Finding the share of Rb replaced by K that gives Rb2Pd3Te4 (Fddd) a set lattice parameter a

We look for the share of Rb replaced by K that brings the lattice parameter a of Rb2Pd3Te4 (Fddd) to 6.74 Å, to within 0.01 Å, with MACE-MPA-0 calculations run in MACE 0.3.16. You can run the calculation at 0, 25, 50, 75 and 100 %, but at no other setting.

The first run, at 75 %, gives 6.69 Å. That is too low, and one run does not show which way to go, so a second run follows at 50 %: 6.74 Å. That meets the target 6.74 Å within the tolerance. Search complete after two runs.